At which pressure does Co3PtSiS2 (R-3m) reach a lattice parameter c of 12.9328 Å, within 0.0400 Å? This is determined by calculations with PBEsol in GPAW. Calculations are available only at 0, 5, 10, 15 and 20 GPa.

The first run, at 0 GPa, gives 13.4527 Å.

The current value is too high. Since pressure usually shortens the lattice parameters, the next setting is 10 GPa, which gives 12.9475 Å.

This is within the tolerance, and the search ends.